Search among crystals of three elements for a given elastic constant C44

The aim was to find which of 12 crystals of three elements had an elastic constant C44 of 49.8 GPa, within 8.0 GPa. The elastic constant C44 was calculated with PBEsol in Quantum ESPRESSO, one candidate at a time.

Before the search, the volume per atom of each candidate was known from earlier calculations. The values were these.

```
candidate,volume per atom (Å³)
TaCo2Ir (P4/mmm),12.7
SrSb2O6 (P-31m),14.6
Rb3TaO8 (I-42m),16.5
WPbO4 (I4_1/a),14.8
SrFeO2 (P4/mmm),12.8
HfTi2N3 (P-3m1),10.0
Ta2VN3 (R32),9.9
HfSnC2 (P-4m2),15.9
HfGaAu2 (Heusler),17.5
Ga2AsP (P-4m2),21.3
SrMgF4 (R-3m),12.9
MgZnO2 (P-6m2),11.2
```

Among crystals of three elements, a larger volume per atom had mostly gone with a lower elastic constant C44 in earlier results, and the candidates were chosen accordingly.

1. Calculation began with Ta2VN3, whose elastic constant C44 came out at 252.9 GPa.
2. The result exceeded the target, and HfGaAu2, whose volume per atom was 17.5 Å³, was chosen for its larger volume per atom. It gave 35.6 GPa.
3. The linear estimate from the last two results pointed to a volume per atom of about 17.0 Å³, and Rb3TaO8, whose volume per atom was 16.5 Å³, came closest of the remaining crystals. It gave 10.3 GPa.
4. Against the rule of thumb, the result for Rb3TaO8 lay further from the target than before. The volume per atom thus did not account for everything, and the search proceeded. A result that low called for a smaller volume per atom. The next candidate, SrSb2O6, with a volume per atom of 14.6 Å³, gave 40.0 GPa.
5. The value lay below the target. SrMgF4, with a smaller volume per atom of 12.9 Å³, was calculated next and gave 54.1 GPa.

This was the crystal that had been looked for, and the search ended.